### Matching a required formation energy within crystals of three elements

Among 10 crystals of three elements, we look for one whose formation energy equals −1.39 eV/atom within 0.10 eV/atom. SIESTA 5.4.2 calculates the formation energy at the PBEsol level for one candidate at a time.

Earlier calculations give the mean nearest-neighbour distance of each candidate, as listed below.

```
candidate  structure  mean nearest-neighbour distance (Å)
SrCaBi          Imm2                                3.309
TlCuSe2        I-42d                                2.483
TiZn2Pd      Heusler                                2.624
RuWMo2       Heusler                                2.699
V2CO           P-6m2                                2.066
GeSn2Se3       P-3m1                                2.925
TaNO            C2/m                                1.944
HfNbO4       P-42_1m                                2.039
Al3InO6         C2/m                                1.846
ZnSiN2        Pna2_1                                1.818
```

The choice draws on earlier results for crystals of three elements: where the mean nearest-neighbour distance is larger, the formation energy is mostly higher as well. The first calculation, for GeSn2Se3, returns a formation energy of −0.41 eV/atom. That is too high, so the next candidate has a smaller mean nearest-neighbour distance: TlCuSe2, at 2.483 Å. It gives −0.14 eV/atom. The result for TlCuSe2 moves away from the target, against the rule of thumb, so mean nearest-neighbour distance is not the only factor. The search continues. To bring the value down, we pick a crystal with a smaller mean nearest-neighbour distance, TaNO at 1.944 Å. It gives −2.15 eV/atom. A linear estimate places the target at about 2.148 Å in mean nearest-neighbour distance, so we run V2CO, whose mean nearest-neighbour distance of 2.066 Å is nearest. The result is −1.34 eV/atom. That result matches the target within the tolerance, and this crystal is the one the search looks for.